The aim is to find the biaxial strain in its plane at which the minimum direct gap of MoSeS (single layer) reaches 1.579 eV, within 0.010 eV. This is determined by calculations with LDA in FLEUR. Structural relaxation preceded these calculations and was carried out with r2SCAN. Calculations are available only at the following settings: -2, -1, 0, +1 and +2 %.

Run 1 is made at 0 % and gives 1.503 eV. The value is too low. One run does not indicate the direction, so a second run follows at +2 %, giving 1.322 eV.

Linear estimation from the last two runs places the target near -0.8 %. The closest available setting, -1 %, gives 1.580 eV. This meets the target within the tolerance. In total, three runs were needed.